Among 12 crystals with the bcc structure, a crystal with an elastic constant C11 of 38 GPa, within 7 GPa, is sought. Candidates are calculated one after the other with PBEsol in VASP. The following table lists the volume per atom of the candidates, taken from earlier calculations.

```
candidate  volume per atom (Å³)
Cu                       11.392
Tl                       28.562
Ag                       16.745
Au                       17.008
Sc                       23.873
Ca                       40.379
Ti                       16.483
Ni                       10.443
Ba                       58.141
Mo                       15.362
K                        70.906
Cs                      108.434
```

In choosing candidates, use is made of earlier results for crystals with the bcc structure, in which a lower elastic constant C11 was mostly found where the volume per atom was larger. A first calculation was made for Ba, giving 13 GPa. To bring the result up, a candidate with a smaller volume per atom is needed. The next calculation is for Ca, with a volume per atom of 40.379 Å³, and gives 14 GPa. Since the result was too low, Tl was chosen next for its smaller volume per atom of 28.562 Å³. A value of 41 GPa was obtained. The target of 38 GPa is met by this crystal, so the search is ended here.